# Search over biaxial strain in its plane for a chosen ionisation energy of Bi2Te2S (single layer)

For Bi2Te2S (single layer), the biaxial strain in its plane giving an ionisation energy of 5.46 eV, to within 0.01 eV, was sought through a series of calculations with PBE in Quantum ESPRESSO 7.5. At no setting other than 0, +1, +2 and +4 % was a run possible.

The search began at +4 %, where the calculation gave 5.70 eV. At the outermost setting, the first run had returned a value above the target. The search continued on the one remaining side with +2 %, which gave 5.63 eV.

The change was in the right direction but too small. A run further along, at 0 %, gave 5.46 eV. The target of 5.46 eV was thereby met within the tolerance, and the search ended after three runs.

A record of all runs, kept in the order in which they were made, follows.

| strain (%) | ionisation energy (eV) |
|---|---|
| 4 | 5.70 |
| 2 | 5.63 |
| 0 | 5.46 |